The lattice parameter c of LiVSe2 (R-3m) is to be brought to 18.40 Å, within 0.04 Å, by adjusting the pressure. All runs use PET-OMat-S in UPET. Results can be obtained at 0, 2, 4 and 6 GPa. Intermediate or additional settings are not available.

The run at 2 GPa returns 18.70 Å.

At this stage the result is too high. It is known that pressure usually shortens the lattice parameters. The search therefore moves to 6 GPa, where the value is 18.21 Å.

A straight line through the last two runs reaches the target at about 4.4 GPa. The nearest available setting, 4 GPa, gives 18.41 Å.

The target is thereby reached within the tolerance, which ends the search after a total of three runs.